At which biaxial strain in the (0001) plane does the density of WSn3S8 (R-3m) reach 4.607 g/cm³, within 0.010 g/cm³? We answer this with PBE calculations in VASP 6.6.1. The choice of settings is limited to -2.4, -1.6, -0.8 and 0 %.

At 0 %, the first calculation yields 4.545 g/cm³. So far the result is too low. We know that stretching a crystal usually lowers its density. This points to −1.6 % as the next setting, which gives 4.671 g/cm³.

A straight line through the last two runs reaches the target at about −0.79 %. The nearest available setting is −0.8 %, which gives 4.610 g/cm³. The value is close enough to the target, so the search ends after three runs.